A target bulk modulus among crystals of three elements

Which of 12 crystals of three elements has a bulk modulus of 40.2 GPa, within 6.0 GPa? We calculated the bulk modulus for one candidate at a time with PBEsol in VASP.

From earlier calculations, the candidates have the following volumes per atom:

| candidate | structure | volume per atom (Å³) |
|---|---|---|
| LaY3Se4 | Pm-3m | 24.215 |
| InCu4Pd | F-43m | 13.336 |
| BaCdPt | P-6m2 | 27.822 |
| VPtSi | half-Heusler | 15.927 |
| VAlB | Cmcm | 10.771 |
| Hf2SN2 | P-3m1 | 13.875 |
| CuInS2 | I-42d | 20.778 |
| TiAlN2 | P-4m2 | 11.259 |
| Nb2AlCu | Pmmm | 15.451 |
| MgMn3Te4 | P-43m | 31.329 |
| ZrTaB2 | P4/mmm | 12.931 |
| Ga2BP3 | I-4m2 | 16.963 |

Among earlier results for crystals of three elements, those with a larger volume per atom mostly have a lower bulk modulus, which guides the choice here.

First up is BaCdPt: its bulk modulus comes out at 52.0 GPa.

Above the target, hence a larger volume per atom: MgMn3Te4, with 31.329 Å³, gives 42.3 GPa.

This meets the target of 40.2 GPa, so it is the crystal in question.